The task is to find which of 13 crystals that contain gallium has a formation energy of -0.485 eV/atom, to within 0.100 eV/atom. We work through the candidates one by one. The calculations use LDA in CP2K.

The table below lists the volume per atom of each candidate. These values come from earlier calculations.

```
candidate            volume per atom (Å³)
Y2Sc5GaN8 (C222)                   11.576
Al3Ga5As5P3 (P3m1)                 21.318
Ga3BiAsP (Imm2)                    23.840
GaBSb2 (P3m1)                      22.327
GaIn2Bi3 (I-4m2)                   34.543
GaB5P3N3 (Amm2)                    12.563
Al2GaB3P3N3 (P-62m)                14.255
Ga2B3SbAs6 (P3m1)                  16.794
LaGaO3 (R-3c)                      11.536
Al3GaBiAs3 (R3m)                   24.277
GaIn2Sb2As (Pmn2_1)                29.625
Sc2GaInO6 (P-6m2)                  11.684
Al2GaN3 (P3m1)                     10.524
```

The choice was guided by earlier results for crystals that contain gallium. In that group, those with a larger volume per atom mostly have a higher formation energy. First we calculate LaGaO3. It gives -2.980 eV/atom. Since the result is too low, we look for a larger volume per atom. GaIn2Sb2As has 29.625 Å³. Its result is -0.145 eV/atom. This is too high. So we pick a crystal with a smaller volume per atom: Al3GaBiAs3, with 24.277 Å³. It gives -0.280 eV/atom. We draw a straight line through the last two results. It meets the target at a volume per atom of about 16.156 Å³. The nearest remaining crystal is Ga2B3SbAs6 (16.794 Å³). Its result is 0.240 eV/atom. For Ga2B3SbAs6, the result went the wrong way. The rule of thumb does not hold here. The volume per atom alone does not decide the result. The search goes on. Since the result is too high, we look for a smaller volume per atom. Sc2GaInO6 has 11.684 Å³. Its result is -2.843 eV/atom. A linear estimate from the last two results gives a volume per atom of about 15.592 Å³. Al2GaB3P3N3 is the closest of the remaining candidates, with 14.255 Å³. It gives -0.458 eV/atom. This result is within the tolerance, so the search is over. This is the crystal we wanted.